Runs with PBE in VASP are used to pin down the share of Si replaced by Sn at which the volume per atom of Si (diamond) equals 23.486 Å³, to within 0.800 Å³. Only 0, 25, 50, 87.5 and 100 % are on offer as run settings.

We begin at 100 %, which gives 36.849 Å³. Value too high on the first run, at the limit of the range. With only one side left to try, 87.5 % is the obvious next step. It returns 34.403 Å³. A straight line through the last two runs reaches the target at about 32 %. The nearest setting available is 25 %, which gives 23.871 Å³. Inside the tolerance, so no further runs are needed. Three runs in all.

Full list of runs, earliest at the top:

| share replaced (%) | volume per atom (Å³) |
|---|---|
| 100 | 36.849 |
| 87.5 | 34.403 |
| 25 | 23.871 |